### Tuning the mean nearest-neighbour distance of Zr2Hf3CN4 (R3m) by biaxial strain in the (10-10) plane

I look for the biaxial strain in the (10-10) plane that gives Zr2Hf3CN4 (R3m) a mean nearest-neighbour distance of 2.2580 Å, within 0.0003 Å. Method: PBEsol, run in VASP. My choice is limited to -1, 0, +1 and +2 %.

I start at 0 %. It gives 2.2568 Å. So far the result is too low. I know that stretching a crystal usually moves its atoms apart. That points to +1 %, and there I got 2.2572 Å. Closer, not there yet. I continue to +2 % and get 2.2580 Å. That meets the target of 2.2580 Å, and I end the search.